A target elastic constant C11 among crystals of the CdI2 type

One candidate at a time, PET-MAD-S 1.6 calculations in UPET give the elastic constant C11 of 8 crystals of the CdI2 type, until one reaches 426.7 GPa within 10.0 GPa. The following table lists the formation energy for each candidate, taken from earlier calculations.

| candidate | formation energy (eV/atom) |
|---|---|
| Al2In | 0.154 |
| Nb2C | -0.614 |
| Ta2C | -0.718 |
| Mg2Pb | -0.023 |
| Al2Pb | 0.307 |
| V2C | -0.597 |
| Cu2Ir | 0.064 |
| Al2Sn | 0.249 |

In crystals of the CdI2 type, the elastic constant C11 is mostly lower when the formation energy is higher, as earlier results show. The search uses this trend to pick candidates.

The first candidate is Mg2Pb, with an elastic constant C11 of 60.3 GPa. With the value too low, Ta2C follows, with a lower formation energy of -0.718 eV/atom. It yields 429.9 GPa. The value meets the target 426.7 GPa within the tolerance, so this crystal is the result of the search.